### Tuning the lattice parameter b of Ti4FeS8 (C2/m) by varying the pressure

A value of the pressure is looked for at which the lattice parameter b of Ti4FeS8 (C2/m) lies within 0.010 Å of 6.669 Å. The calculations are done in SIESTA with PBEsol. For this question, the settings at which runs can be carried out are 0, 2.5, 5 and 10 GPa, and no others.

A value of 6.558 Å is found in the first run, which is made at 5 GPa. So far the result is too low. It is known that pressure usually shortens the lattice parameters. Accordingly, 2.5 GPa is tried next, and 6.609 Å is obtained.

A linear estimate from the last two runs puts the target at about -0.4 GPa. Since the nearest setting that can be used is 0 GPa, the next run is made there. It gives 6.665 Å. The required accuracy has been reached, and the search is finished with three runs.